Selecting among crystals of space group R3m by maximum atomic spin moment

Here the aim is to find, among 8 crystals of space group R3m, one with a maximum atomic spin moment of 2.9 μB, within 0.1 μB. The calculations use vdW-DF-C09 in SIESTA 5.4.2 and cover one candidate at a time. The geometry of each crystal was relaxed beforehand, using PBEsol. Below, the density of states near the Fermi level of each candidate is given. All values stem from earlier calculations.

| candidate | DOS within 0.2 eV of the Fermi level (states/eV per atom) |
|---|---|
| BiFeO3 | 0.55 |
| FeRuAs2O6 | 0.63 |
| MgCdCo2O4 | 0.62 |
| Co2NiAg | 0.94 |
| MgCdCu2O4 | 0.71 |
| ScFeO3 | 0.52 |
| ZrVSiC | 0.69 |
| HfVSiC | 0.69 |

Earlier work on crystals of space group R3m gives a rule. A higher density of states near the Fermi level mostly means a smaller maximum atomic spin moment. The search follows this rule.

First, MgCdCu2O4 is calculated. The result is 0.0 μB. The result is too low. The next candidate is BiFeO3, with a lower density of states near the Fermi level of 0.55 states/eV per atom. It gives 2.8 μB. This is the crystal that was looked for. The search ends here.